Finding the biaxial strain in the (001) plane at which MgO (rock salt) reaches a wanted band gap

We look for the biaxial strain in the (001) plane at which MgO (rock salt) has a band gap of 6.33 eV (to within 0.02 eV), using HSE06 in Quantum ESPRESSO. All structures had been relaxed with PBE before these calculations. Runs can be performed at -1.6, -0.8, 0, +0.8 and +1.6 %, but not at any intermediate setting.

Our first run is at 0 % and gives 6.23 eV. Too low so far. To see which way to move, we add a run at −1.6 %, giving 6.41 eV.

A straight line through the last two runs reaches the target at about −0.89 %. The nearest available setting, −0.8 %, gives 6.32 eV. That result meets the target of 6.33 eV within the tolerance, and we stop after three runs.